Crystals that contain lithium screened for a prescribed density

The aim is to identify which of 13 crystals that contain lithium has a density of 4.631 g/cm³ within 0.200 g/cm³. Candidates are calculated one after another with PBEsol in GPAW 26.7.0.

The following table gives the known mean atomic mass of every candidate.

\begin{tabular}{lrr}
\hline
candidate & structure & mean atomic mass (u) \\
\hline
LiAlPI & P6\_3mc & 47.9 \\
LiAu2 & P6/mmm & 133.6 \\
NaLiCu2Se2 & P4mm & 52.5 \\
LiGaSeS & I2\_12\_12\_1 & 46.9 \\
LiInAgPd & F-43m & 84.0 \\
LiGaSe2 & Ibam & 58.7 \\
LiZnFe2As2 & P4mm & 55.6 \\
LiGa & Fd-3m & 38.3 \\
Li2S3 & Cmc2\_1 & 22.0 \\
LiLa2Ag3 & R-3m & 101.4 \\
Li4CdAu2Sn & R3m & 81.6 \\
LiRu3Si2 & P6/mmm & 61.1 \\
NaLiMn4S8 & F-43m & 36.2 \\
\hline
\end{tabular}

Earlier results for crystals that contain lithium show that those with a higher mean atomic mass mostly have a higher density. This is used to guide the choice of candidates.

The calculation of LiAlPI is carried out first and gives 3.088 g/cm³.

This result is below the target, so a crystal with a higher mean atomic mass is taken next: LiGaSe2, whose mean atomic mass is 58.7 u. It gives 4.542 g/cm³.

With this result inside the tolerance, the crystal is identified as the one sought, after two runs.